I tried to determine the strain along [110] under uniaxial stress at which Si (I4_1/amd) reaches a minimum optical phonon frequency of 119.10 cm⁻¹, allowing a deviation of 1.00 cm⁻¹. All runs were done with r2SCAN in VASP. My calculations are limited to the settings -2.4, -1.2, 0, +1.2 and +2.4 %.

The first calculation was at +1.2 %, and the result was 125.48 cm⁻¹. With the value too high and only one point so far, I needed a second run to see the trend. At 0 % I got 131.62 cm⁻¹. A linear estimate from the last two runs put the target at about +2.4 %. I could not use that value exactly, so I ran +2.4 % instead and obtained 119.46 cm⁻¹. That is close enough to the target of 119.10 cm⁻¹, and the search ended after three runs.